The search looked for an ionisation energy of 4.942 eV, within 0.040 eV, among 10 films with (11-20) faces. Each candidate was calculated in turn in SIESTA at the PBE level. Before these calculations, all structures had been relaxed with PBEsol. Below, each candidate is listed with its band gap, taken from earlier calculations.

| candidate | crystal structure | film | band gap (eV) |
|---|---|---|---|
| ZnCdTe2(11-20) | R3m | 6.6 Å | 1.8 |
| LuCuS2(11-20) | P3m1 | 5.7 Å | 1.2 |
| GaInAs2(11-20) | P3m1 | 6.2 Å | 0.9 |
| Al4GaSb4P(11-20) | R3m | 4.3 Å | 1.5 |
| Ca4Sb2Se(11-20) | P-6m2 | 7.4 Å | 0.8 |
| Al2SbP(11-20) | R3m | 10.3 Å | 0.4 |
| Si3Ge(11-20) | R3m | 3.9 Å, H-capped | 2.2 |
| Be3HgSe2S2(11-20) | R3m | 7.3 Å | 2.0 |
| ZnHgSe2(11-20) | P3m1 | 4.1 Å | 2.4 |
| MgCd3Te2S2(11-20) | R3m | 8.7 Å | 1.8 |

In earlier results for films with (11-20) faces, those with a larger band gap tended to have a higher ionisation energy. Candidates were chosen with this in mind.

First, MgCd3Te2S2(11-20) was taken, giving an ionisation energy of 5.566 eV. The value lay above the target, so LuCuS2(11-20), with a smaller band gap (1.2 eV), followed. It gave 4.488 eV. Taking a linear estimate through the two latest results, the target corresponded to a band gap of about 1.5 eV. Al4GaSb4P(11-20) came nearest with 1.5 eV and gave 5.017 eV. The search stopped at this point. Its guiding rule, applied to the results obtained so far, pointed to a band gap between 1.2 eV and 1.5 eV. No untried candidate had a band gap in that interval. The nearest value found was 5.017 eV, for Al4GaSb4P(11-20).